## Target minimum direct gap among crystals that contain oxygen

Among 14 crystals that contain oxygen, we look for one with a minimum direct gap of 2.264 eV within 0.200 eV. The minimum direct gap is calculated for one candidate at a time with r2SCAN in VASP.

Previous calculations give the formation energy of all candidates. They are shown in the following table.

| candidate | structure | formation energy (eV/atom) |
|---|---|---|
| Al2SiO5 | Pnma | -3.256 |
| NaNbO3 | Cmcm | -2.790 |
| CaZn3O4 | R-3m | -1.929 |
| SiGe2SnO8 | P-1 | -2.071 |
| Ag3AsO4 | R3c | -0.773 |
| Hf2NbIrO8 | Cmm2 | -2.909 |
| ZrHfTi2O8 | P422 | -3.579 |
| SrBiO3 | P2_1/c | -2.031 |
| ZrPb2O6 | P-3m1 | -1.824 |
| Hf2SiGeO8 | I-4m2 | -3.198 |
| BaZrGa2O6 | P4/mmm | -2.498 |
| BaSrHf2O6 | I-42m | -3.740 |
| Cs2K3CuTeO2 | P-4m2 | -1.186 |
| Li2TaNbO6 | R3 | -2.922 |

For crystals that contain oxygen, earlier results link the formation energy to the minimum direct gap. Those with a higher formation energy mostly have a smaller minimum direct gap. The search makes use of this trend. The search starts with SiGe2SnO8, which gives 2.636 eV. The result is above the target. A higher formation energy is chosen next: CaZn3O4, with -1.929 eV/atom, which gives 2.276 eV. The crystal therefore meets the target. No further candidates were examined.